Of 13 crystals that contain tellurium, the aim was to identify one with a density of 5.731 g/cm³, to within 0.100 g/cm³. The density was obtained with PET-MAD-S 1.6 in UPET 0.3.1, candidate by candidate.

The mean atomic mass of each candidate was already known and is listed in the following table.

```json
[
  {"candidate": "NaLiGa2Te4 (I-42m)", "mean atomic mass (u)": 85.0},
  {"candidate": "Cd2Cu4Si2Te3Se5 (Cm)", "mean atomic mass (u)": 82.1},
  {"candidate": "CsAsTe2 (P4/mbm)", "mean atomic mass (u)": 115.8},
  {"candidate": "Mg5Te4S (I4/mmm)", "mean atomic mass (u)": 66.4},
  {"candidate": "Pt2TeSe2S (Cm)", "mean atomic mass (u)": 118.0},
  {"candidate": "ZrSnTe4 (P-4m2)", "mean atomic mass (u)": 120.1},
  {"candidate": "AgTe (zinc blende)", "mean atomic mass (u)": 117.7},
  {"candidate": "ZnCd2Te3 (Imm2)", "mean atomic mass (u)": 112.2},
  {"candidate": "Na4Ag3AuTe2Se2 (Fmm2)", "mean atomic mass (u)": 85.5},
  {"candidate": "Mg5TeS4 (R-3m)", "mean atomic mass (u)": 37.7},
  {"candidate": "Pb4Te2SeS (C2/m)", "mean atomic mass (u)": 149.4},
  {"candidate": "Pb3TeSe2 (C2/m)", "mean atomic mass (u)": 151.2},
  {"candidate": "AlGaAg2Te4 (P3m1)", "mean atomic mass (u)": 102.9}
]
```

For crystals that contain tellurium, a higher mean atomic mass had mostly coincided with a higher density in earlier results, so candidates were selected with this in mind.

Starting with AlGaAg2Te4, the density was found to be 5.450 g/cm³.

To bring the value up, the search moved to a higher mean atomic mass: ZnCd2Te3, with 112.2 u, gave 5.678 g/cm³.

It was thus the crystal the search had aimed at, and no further candidates were examined.